Biaxial strain in its plane needed to reach a target mean nearest-neighbour distance in MgPbO2 (single layer)

The task is to find the biaxial strain in its plane at which MgPbO2 (single layer) has a mean nearest-neighbour distance of 2.160 Å, to within 0.003 Å. The calculations use PBEsol in VASP. For this question, results exist at 0, +1, +2 and +4 % only.

Run one is made at 0 %. It gives 2.131 Å. Because stretching a crystal usually moves its atoms apart, a result that is too low tells us which side to search on. The next run uses +1 % and gives 2.145 Å.

From the last two runs, a linear estimate places the target at roughly +2.1 %. The next run is at +2 %, the closest available setting, and yields 2.160 Å. The value of 2.160 Å at +2 % meets the target of 2.160 Å, so the search is complete after three runs.